Which of the crystals of space group Cm has the wanted effective electron mass

We search 11 crystals of space group Cm for an effective electron mass of 0.37 mₑ, allowing 0.02 mₑ. The candidates are calculated one after another with GLLB-SC, using GPAW. Before these calculations, the structures had been relaxed with PBE. Earlier calculations give the minimum direct gap of each candidate, as listed in the table below.

| candidate | minimum direct gap (eV) |
|---|---|
| Zn3Te2S | 1.2 |
| Sc2AlGaO6 | 6.5 |
| AlGa7N8 | 3.3 |
| Ga8SbP7 | 0.7 |
| Sb4Te5Se | 0.6 |
| SiGe2PbS5 | 1.9 |
| Zn5Te3Se2 | 1.5 |
| Al2GaN3 | 5.0 |
| ZnCd3Se4 | 1.4 |
| HfSi4C5 | 2.6 |
| AlGaO3 | 5.6 |

For crystals of space group Cm, earlier results show that minimum direct gap and effective electron mass mostly rise together: a larger minimum direct gap usually means a larger effective electron mass. The choice follows from this. The search starts with AlGa7N8, which gives 0.20 mₑ. The value falls short of the target, which points to a crystal with a larger minimum direct gap. AlGaO3 has 5.6 eV, and its calculation gives 0.37 mₑ. No further crystals need to be checked, since this one is within the tolerance of the target.